## Biaxial strain in the (001) plane as a control of the band gap in HfGeO4 (P-42_1m)

For HfGeO4 (P-42_1m), we seek the biaxial strain in the (001) plane giving a band gap of 2.255 eV, with a tolerance of 0.020 eV, from PBEsol calculations carried out in VASP. Calculations are available only at -1.2, 0, +1.2 and +2.4 %.

A first run at 0 % returns 2.513 eV. With the value too high and only one point available, the direction is unclear. A second run at +2.4 % gives 2.266 eV. The search ends at +2.4 %, where the result, 2.266 eV, agrees with 2.255 eV within the tolerance.